Target: elastic constant C12 of Re (hcp) at 334.55 GPa ± 2.00 GPa. Variable: pressure. Method PBEsol, program VASP. Runs are available only at 0, 2, 4 and 8 GPa.

Start at 0 GPa. Result: 305.16 GPa. Result of the first run is below the target. That run already sat at the limit of the range, so the search can only move one way. 4 GPa gives 320.59 GPa.

Estimate by straight line: 7.6 GPa. Next run at 8 GPa: 335.73 GPa. That meets the tolerance. No further runs needed.